I wanted the biaxial strain in the (100) plane at which AlInBiAs (Pmm2) has a mean nearest-neighbour distance of 2.600 Å, to within 0.001 Å. To find it, I ran PBEsol+D3 in SIESTA 5.4.2. The only settings available for runs are -3, -2, -1 and 0 %.

The first run, at 0 %, gives 2.610 Å. The result so far is too high. Since stretching a crystal usually moves its atoms apart, I moved to −1 %, which gives 2.600 Å. That is within the tolerance, so the search ends here.